Selecting from crystals that contain aluminium by density of states near the Fermi level

Among 10 crystals that contain aluminium, the aim is a density of states near the Fermi level of 0.159 states/eV per atom within 0.020 states/eV per atom. Candidates are calculated one after another with vdW-DF2 in SIESTA 5.4.2. Before these calculations, all structures had been relaxed with PBEsol. The following table lists the known mean atomic mass of every candidate.

| candidate | mean atomic mass (u) |
|---|---|
| YAl2 (cubic Laves) | 47.6 |
| Al2Co3Cu3 (Amm2) | 52.7 |
| LaAl2 (cubic Laves) | 64.3 |
| LaAlGe (I4_1md) | 79.5 |
| TaAl3 (I4/mmm) | 65.5 |
| LaAlPb (I4_1md) | 124.4 |
| AlInIr4B4 (C2/m) | 95.4 |
| AlCdIr4B4 (C2/m) | 95.2 |
| ScAl2 (cubic Laves) | 33.0 |
| Al4Ag (R-3m) | 43.2 |

Earlier results for crystals that contain aluminium show that those with a higher mean atomic mass mostly have a lower density of states near the Fermi level. This guides the choice of candidates.

A first calculation, for LaAlGe, yields a density of states near the Fermi level of 0.199 states/eV per atom. Since the result is too high, the next candidate has a higher mean atomic mass. AlCdIr4B4, with 95.2 u, gives 0.234 states/eV per atom. For AlCdIr4B4, the value moved the wrong way despite the mean atomic mass, which shows that the mean atomic mass does not decide everything. The search continues from here. The next candidate, AlInIr4B4, has a higher mean atomic mass (95.4 u), as the last result was too high. It gives 0.164 states/eV per atom. This is the crystal that was looked for, and the search ends here.